Target density of As3H5O10 (P-1) and the corresponding share of As replaced by P

Calculations with r2SCAN+D3(BJ) in VASP 6.6.1 were used to find the share of As replaced by P at which As3H5O10 (P-1) attains a density of 3.4 g/cm³, within 0.1 g/cm³. Runs are restricted to the settings 0, 33.3, 66.7 and 100 %.

At 0 %, the first calculation yielded 3.6 g/cm³. Since the first run, at the outermost setting, gave too high a value, only one direction was left open. Accordingly, 66.7 % was examined next, and 3.0 g/cm³ was obtained. By a linear estimate, the target is reached at about 22 %. The run at the nearest setting, 33.3 %, yielded 3.4 g/cm³. At 33.3 %, the result of 3.4 g/cm³ satisfies the target of 3.4 g/cm³, so that three runs sufficed.

The calculations described above are collected in the table that follows, in the order in which they were made.

| share replaced (%) | density (g/cm³) |
|---|---|
| 0 | 3.6 |
| 66.7 | 3.0 |
| 33.3 | 3.4 |